Task: among 8 crystals of three elements, find one with a density of 13.204 g/cm³, within 0.200 g/cm³. Each candidate is calculated in turn with PET-OMat-S in UPET.

The table below gives the known mean atomic mass of each candidate.

| candidate | structure | mean atomic mass (u) |
|---|---|---|
| Y2H2C | I-4m2 | 38 |
| Lu2MgSe4 | spinel | 99 |
| In3Ag5Au4 | P3m1 | 139 |
| MnCoP | P-62m | 48 |
| NiRuGe2 | P2_1 | 76 |
| ZrV2C | Cmcm | 51 |
| Mn3Fe3Pt2 | P-4m2 | 90 |
| CaAgPt4 | Cmmm | 155 |

Among crystals of three elements, earlier results link mean atomic mass and density. A higher mean atomic mass mostly means a higher density. We pick candidates on that basis.

First candidate: MnCoP. Result: 7.086 g/cm³.

The value is too low. A higher mean atomic mass should help, so we try In3Ag5Au4 (139 u). It gives 12.180 g/cm³.

Too low. Next is CaAgPt4, whose mean atomic mass is higher (155 u). The result is 13.114 g/cm³.

So this is the crystal we wanted. It meets 13.204 g/cm³.